This entry searches 10 crystals that contain tin for one with an estimated Vickers hardness of 3.09 GPa, within 0.08 GPa. Each candidate is calculated in turn with GFN1-xTB in tblite.

The table below lists the volume per atom of each candidate, taken from earlier calculations.

| candidate | structure | volume per atom (Å³) |
|---|---|---|
| Si3Sn | Cmcm | 24.23 |
| SiSn | P6_3mc | 27.54 |
| SiGe3Sn2 | P3m1 | 26.36 |
| SiGe4Sn5 | Cm | 27.98 |
| Ge8Sn3C | Pm | 22.89 |
| Si3Ge2Sn | Imm2 | 24.23 |
| Si3Ge3SnC | P3m1 | 20.76 |
| Si2Ge2Sn | R3m | 24.67 |
| Si2SnN4 | Imma | 9.66 |
| Si2Ge3Sn | C222_1 | 24.41 |

In earlier results for crystals that contain tin, the ones with a larger volume per atom mostly had a lower estimated Vickers hardness. This serves as a guide for the search.

First up is Si3Ge3SnC, with a result of 4.96 GPa.

That is too high, so the next candidate has a larger volume per atom: Ge8Sn3C, with 22.89 Å³. It gives 3.05 GPa.

The result falls within the tolerance, so this crystal is the answer and no more candidates need checking.